V6GeSn (Pm-3): the biaxial strain in the (001) plane for a given volume per atom

The question is which biaxial strain in the (001) plane brings the volume per atom of V6GeSn (Pm-3) to 14.020 Å³ within 0.040 Å³. It is answered by runs with SevenNet-0 in SevenNet. Results can be obtained at -3, -1.5, 0, +1.5 and +3 % only.

The first run, at 0 %, gives 14.421 Å³. So far the value is too high. It is known that stretching a crystal usually gives it more volume. This points to -1.5 % as the next setting. The result is 14.250 Å³. By a straight line through the last two results, the target lies at about -3.5 %. The nearest setting available is -3 %. There the result is 14.038 Å³. This is within the tolerance of the target. The search ends with three runs in total.